**Finding the pressure that gives TaNb4N5 (C2/m) a set lattice parameter a**

For TaNb4N5 (C2/m), the pressure that gives a lattice parameter a of 10.317 Å, within 0.007 Å, is sought with r2SCAN calculations in VASP. Only the settings 0, 5, 10 and 15 GPa are available for runs.

A first calculation at 5 GPa yields 10.362 Å. Because pressure usually shortens the lattice parameters, a value that is too high points to 10 GPa. That setting gives 10.320 Å. That meets the target of 10.317 Å within tolerance. The search stops here, after two runs.